Progress on adjusting strain along [110] under uniaxial stress to bring the Fermi velocity of TiCu (P4/nmm) to a target value

The question for TiCu (P4/nmm) is at which strain along [110] under uniaxial stress its Fermi velocity reaches 3.849 ×10⁵ m/s, within 0.006 ×10⁵ m/s. We answer it with PBEsol calculations in FLEUR. The crystal structures were relaxed beforehand with r2SCAN, a different method from the one used for these values. Only the settings -1.5, -0.75, 0, +0.75 and +1.5 % are available for runs.

A first run at 0 % yields 3.834 ×10⁵ m/s.

Too low, and with one run we do not know in which direction to change the setting. The second run, at +1.5 %, gives 3.758 ×10⁵ m/s.

That moved away from the target, so we turned around and ran -1.5 %, which gives 3.879 ×10⁵ m/s.

The last two runs define a straight line that crosses the target at about -0.76 %. At -0.75 %, the closest setting we can use, the result is 3.853 ×10⁵ m/s.

That meets the target of 3.849 ×10⁵ m/s within the tolerance, which ends the search after four runs.